We look for the strain along [100] under uniaxial stress that brings the minimum direct gap of SiGeO4 (C2) to 5.54 eV, within 0.02 eV, calculating each setting with HSE06@PBE in GPAW. The geometries were taken from an earlier relaxation with PBE. We can only run the calculations at -1.2, 0, +1.2 and +2.4 %.

The first run, at 0 %, gives 5.81 eV. Too high so far. To learn which way to move, we add a run at -1.2 %, which gives 5.89 eV. The last step went the wrong way, so the next run is on the other side, at +1.2 %. It gives 5.68 eV. Following a straight line through the two latest results, the target should lie near +2.8 %. The run at +2.4 %, the nearest setting, gives 5.53 eV. This meets the target of 5.54 eV within the tolerance. The search is complete.